### Finding a given mean nearest-neighbour distance within crystals that contain nickel

One at a time, 14 crystals that contain nickel are calculated with PBEsol in VASP until one reaches a mean nearest-neighbour distance of 2.14 Å, within 0.03 Å.

Known mean atomic masses of the candidates:

```
candidate             mean atomic mass (u)
CoNi2PtB2 (Fmm2)                     65.50
NiO (rock salt)                      37.35
CoNi2Cu (P2/m)                       59.97
Nd2NiO4 (I4/mmm)                     58.74
NiCuPdSb (Pmmm)                      87.60
NiCuO2 (C2/m)                        38.56
Al2Ni5Pt (I4/mmm)                    67.81
Co3NiCu4 (C2)                        61.21
Co2Ni2PdSi10 (Imm2)                  41.50
ZnNi4O5 (R-3m)                       38.01
HfNi2W (Pmmm)                       119.93
Al4NiCu2Pt (P4/mmm)                  61.10
NiAg4PdSn2 (Pm)                     104.25
Na4Cr2NiPdF14 (C2/m)                 28.50
```

In earlier results for crystals that contain nickel, those with a higher mean atomic mass mostly have a larger mean nearest-neighbour distance. The choice of candidate follows this trend.

The first run, on NiCuO2, yields 1.85 Å. Below the target. Next is CoNi2PtB2, whose mean atomic mass is higher at 65.50 u, giving 2.15 Å. That matches the target of 2.14 Å, so this is the crystal sought. The search ends after two runs.